**Setting the density of ZrW2 (cubic Laves) by varying the strain along [111] under uniaxial stress**

Which strain along [111] under uniaxial stress gives ZrW2 (cubic Laves) a density of 13.792 g/cm³, within 0.010 g/cm³? We address this with EAM calculations in LAMMPS 22 Jul 2025. Calculations are available only at -1.2, 0, +1.2 and +2.4 %.

At 0 %, the first calculation yields 13.721 g/cm³. The current result is too low. It is known that stretching a crystal usually lowers its density. This points to −1.2 %, which yields 13.786 g/cm³. This is within the tolerance, so no further run is needed.